### WMoS4 (single layer): finding the biaxial strain in its plane that gives a chosen minimum direct gap

For WMoS4 (single layer) I wanted the biaxial strain in its plane at which the minimum direct gap reaches 1.75 eV, within 0.01 eV. I searched for it with PBEsol calculations in Quantum ESPRESSO 7.5. The geometries were relaxed with r2SCAN in a separate step before I ran these calculations. Runs can be done at -1, -0.5, 0, +0.5 and +1 % and at no other setting.

I began with a run at 0 % and got 1.69 eV. The value is too low, and one run alone does not show the direction. A second run at −0.5 % gave 1.75 eV. Since this lies within the tolerance, no further runs were needed. The search took two runs in total.